The target is an in-plane stress of -0.52 GPa for RbBrO3 (R3m), with a tolerance of 0.05 GPa. The setting varied is the biaxial strain in the (0001) plane. Each run uses PBEsol in VASP 6.6.1. Calculations are available only at -1, -0.5, +0.5 and +1 %.

At +1 %, the first run gives 0.44 GPa. A result that is too high calls for a change of setting. The change is chosen because more stretching needs more tensile stress. -0.5 % is taken next. It yields -0.24 GPa. By a straight line through the last two results, the target lies at about -1.12 %. Of the available settings, -1 % is nearest. It yields -0.49 GPa. The tolerance is met. The search took three runs in total.